**A worked example: setting the Fermi velocity of NbRh3 (Cu3Au type) through the biaxial strain in the (111) plane**

In this example we ask at which biaxial strain in the (111) plane the Fermi velocity of NbRh3 (Cu3Au type) reaches 5.62 ×10⁵ m/s, within 0.02 ×10⁵ m/s. We answer the question with calculations using r2SCAN in GPAW. Only the settings -3, -2, -1 and 0 % are available for the calculations.

To begin with, we try −3 %, and the result is 5.71 ×10⁵ m/s. Since the first run sat at the edge of the available settings and its value was too high, the remaining settings all lie on one side. Of these, −2 % is tried next and gives 5.65 ×10⁵ m/s.

We are still short of the target, although the direction is right. We therefore proceed to 0 % and find 5.47 ×10⁵ m/s. Since the results at −2 % and 0 % enclose the target, the next run is at −1 %, between the two. The result is 5.57 ×10⁵ m/s. This search finds no suitable setting. The target of 5.62 ×10⁵ m/s lies between the results of the neighbouring settings −2 % and −1 %, and both are outside the tolerance. The result of −2 %, 5.65 ×10⁵ m/s, is the closer one. If we draw a straight line between the two results, it reaches the target at about −1.6 %.